Which of the crystals that contain hafnium has the wanted density of states near the Fermi level

Among 15 crystals that contain hafnium, the question is which has a density of states near the Fermi level of 0.30 states/eV per atom, within 0.01 states/eV per atom. To answer it, candidates are calculated in turn with PBE in VASP 6.6.1.

The following table collects the volume per atom of the candidates from earlier calculations.

| candidate | volume per atom (Å³) |
|---|---|
| Hf2TiCrN4 (P2/m) | 10.45 |
| ZrHf3N2 (Amm2) | 15.67 |
| HfCo2Si2 (I4/mmm) | 13.35 |
| HfTiC2 (Pmmn) | 11.42 |
| HfNb3Al2C2 (P3m1) | 15.09 |
| Hf2CoRu2Si4 (Imm2) | 15.83 |
| Hf3TiN4 (I4/mmm) | 11.24 |
| SrCaHfAlO6 (F-43m) | 12.36 |
| Hf2CoNi3Si4 (P-4m2) | 13.58 |
| LuHfNbAl (Pmm2) | 20.98 |
| ZrHfAsC (P4/mmm) | 16.66 |
| ZrHfCr3N5 (Imm2) | 10.27 |
| HfTa3Si3Ge (Pm) | 16.16 |
| Hf3Al2Pb3C2 (P-4m2) | 22.44 |
| Hf2TiVSi4 (Pmm2) | 15.96 |

For crystals that contain hafnium, previous results suggest a simple guide: where the volume per atom is larger, the density of states near the Fermi level is mostly higher as well. The candidates are picked with this in mind.

For LuHfNbAl, the first candidate, the calculated density of states near the Fermi level is 1.28 states/eV per atom. The value is too high. A smaller volume per atom should help, so ZrHfCr3N5 (10.27 Å³) is next. Its result is 0.30 states/eV per atom. This is close enough to 0.30 states/eV per atom, so this crystal is the answer to the search.